Target: a band gap of 2.345 eV for BaTi2PbO6 (Pmm2), within 0.004 eV. Setting varied: strain along [001] under uniaxial stress. Method: r2SCAN in VASP 6.6.1. Structure relaxation was done with PBEsol prior to the calculations listed here. The data set covers -2, -1, 0, +1 and +2 % and no other settings.

The search begins at 0 %, with a result of 2.388 eV. This is above the target, and the direction is not yet known. The next run is at +2 % and gives 2.426 eV. Drawing a straight line through the last two results puts the target near -2.3 %. The closest setting we can use is -2 %. The result is 2.343 eV. This is within the tolerance. The search ends here.